At which biaxial strain in the (001) plane does the minimum direct gap of GaIn3TeSe3 (Pm) come to 1.086 eV, within 0.020 eV? Calculations with r2SCAN+D3(BJ) in GPAW answer the question. For this question, the data set offers runs at -2.25, -1.5, -0.75 and 0 % and nowhere else.

A first run at 0 % returns 0.673 eV.

A value that is too low at the outermost setting leaves only one direction open. The search therefore tries -1.5 % next and obtains 0.954 eV.

The last two runs, joined by a straight line, point to about -2.20 %. The closest available setting, -2.25 %, gives 1.095 eV.

That matches the target of 1.086 eV within the tolerance, and the search ends after three runs.